Target: a volume per atom of 28.150 Å³ (tolerance 0.030 Å³) for SiGe4Sn3 (P3m1), to be reached by adjusting the strain along [0001] under uniaxial stress. Method PBE, code VASP. The available settings are 0, +1, +2 and +3 %, and runs at any other setting are not possible.

A first calculation at 0 % yields 27.829 Å³. Value too low. The correction follows from the fact that stretching a crystal usually gives it more volume, so +1 % is run next and gives 27.986 Å³. A linear estimate from the last two runs puts the target near +2.0 %. The next run is at +2 %, the closest setting available, and gives 28.164 Å³. This matches the target within tolerance. Three runs in total.